Picking a crystal by its elastic constant C11 among crystals of the Cu3Au type that contain palladium

The goal: among 11 crystals of the Cu3Au type that contain palladium, find an elastic constant C11 of 193.08 GPa. Within 10.00 GPa is fine. The elastic constant C11 comes from PET-OMat-S, run in UPET, candidate by candidate. First, the formation energy of each candidate. These come from earlier calculations.

```
candidate  formation energy (eV/atom)
YPd3                           −0.868
PdIr3                           0.173
FePd3                          −0.109
ScPd3                          −0.849
LaPd3                          −0.808
Co3Pd                           0.063
MnPd3                          −0.252
Ni3Pd                           0.026
PdRh3                           0.087
TaPd3                          −0.326
PdRu3                           0.251
```

Earlier results for crystals of the Cu3Au type that contain palladium show a pattern. Those with a higher formation energy mostly have a higher elastic constant C11. We use that to pick the next candidate.

For PdRu3, the elastic constant C11 is 419.07 GPa. That's our starting point. That's above the target. We go for a lower formation energy: LaPd3, with −0.808 eV/atom. Result: 161.45 GPa. Too low. So next we want a higher formation energy. That's MnPd3, at −0.252 eV/atom. It gives 169.27 GPa. Below target. Next is FePd3, whose formation energy is higher, at −0.109 eV/atom. We get 196.56 GPa. That is close enough to 193.08 GPa. We are done after four runs.